Which of the silicon-doped crystals that contain nitrogen meets the substitution energy requirement

Which of 10 silicon-doped crystals that contain nitrogen has a substitution energy of 3.6 eV, within 0.2 eV? To answer this, the substitution energy is calculated with PBEsol in VASP for one candidate after another.

The table below lists the change in volume per atom of every candidate, taken from earlier calculations.

\begin{tabular}{lrrr}
\hline
candidate & crystal structure & defect & change in volume (\%) \\
\hline
ScGaInN3 & P3m1 & Si-doped, cell of 24 atoms & -1.14 \\
Al2Ga3N5 & Cm & Si-doped, cell of 30 atoms & -0.25 \\
ScGaN2 & P3m1 & Si-doped, cell of 36 atoms & -0.33 \\
AlGaAsN & P3m1 & Si-doped, cell of 32 atoms & -0.23 \\
AlGaInN3 & Imm2 & Si-doped, cell of 30 atoms & -2.52 \\
Ga5InN6 & R3 & Si-doped, cell of 24 atoms & -0.48 \\
Ga4AsN3 & P-43m & Si-doped, cell of 32 atoms & -0.89 \\
Sc2AlInN4 & I4/mmm & Si-doped, cell of 32 atoms & 5.19 \\
Ga2In3N5 & R3m & Si-doped, cell of 30 atoms & 4.01 \\
AlGa2N3 & I-4m2 & Si-doped, cell of 30 atoms & 0.03 \\
\hline
\end{tabular}

The selection is guided by a trend seen in earlier results for silicon-doped crystals that contain nitrogen: a larger change in volume per atom mostly comes with a higher substitution energy.

The first candidate is Si-doped AlGa2N3, and its substitution energy comes out at 1.9 eV. That is too low. A candidate with a larger change in volume per atom is needed, so Si-doped Ga2In3N5 (4.01 %) comes next and gives 3.5 eV. This crystal meets the requirement, and the search ends here.